**The strain along [11-20] under uniaxial stress at which Ba2Zr2Ti3O12 (R-3) attains a prescribed volume per atom**

Calculations with SevenNet-l3i5+D3(BJ) in SevenNet are used to find the strain along [11-20] under uniaxial stress at which the volume per atom of Ba2Zr2Ti3O12 (R-3) matches 12.891 Å³, with a tolerance of 0.010 Å³. Runs were possible at 0, +1.5, +3 and +4.5 % only, and the discussion below is confined to these settings.

A first run is made at 0 %, yielding 12.837 Å³. At +3 %, the calculation gives 12.963 Å³. This setting was selected because the preceding value was too low and because stretching a crystal usually gives it more volume. A linear estimate based on the last two runs places the target near +1.3 %. The closest setting that can be used is +1.5 %, and there the result is 12.896 Å³. The deviation from the target is within the tolerance. The search is accordingly complete after three runs.